# Identification of a crystal of prescribed maximum atomic spin moment among films with (111) faces that contain iron

A maximum atomic spin moment of 2.391 μB, within 0.030 μB, was sought among 11 films with (111) faces that contain iron by calculating one candidate at a time with PBEsol in GPAW 26.7.0. Values of the mean nearest-neighbour distance, obtained in earlier calculations, are available for all candidates and are listed below.

| candidate | crystal structure | film | mean nearest-neighbour distance (Å) |
|---|---|---|---|
| FePd3(111) | Cu3Au type | 8.8 Å | 2.61 |
| FeAg(111) | – | 9 Å, Fe at the surface | 2.71 |
| Fe2Au3(111) | – | 12 Å, Fe at the surface | 2.71 |
| Fe3Ni3Ge2(111) | – | 8 Å, Ni at the surface | 2.48 |
| Fe3Pt(111) | Cu3Au type | 4.2 Å | 2.57 |
| Fe(111) | bcc | 5.6 Å | 2.36 |
| Fe3Ni(111) | Cu3Au type | 6.0 Å | 2.47 |
| Fe3Pt3Ge2(111) | – | 8 Å, Pt at the surface | 2.50 |
| Fe2Ni3(111) | – | 10 Å, Fe at the surface | 2.45 |
| GaFe3(111) | Cu3Au type | 6.2 Å | 2.50 |
| Fe3W(111) | Cu3Au type | 6.2 Å | 2.50 |

Earlier results for films with (111) faces that contain iron show that those with a larger mean nearest-neighbour distance mostly have a larger maximum atomic spin moment. This relation was used to guide the choice of candidates.

A value of 3.212 μB was obtained for the first candidate, FePd3(111).

A crystal with a smaller mean nearest-neighbour distance was needed after this high value, and Fe2Ni3(111), at 2.45 Å, was calculated, giving 2.378 μB.

This crystal was therefore identified as the one sought, after two runs.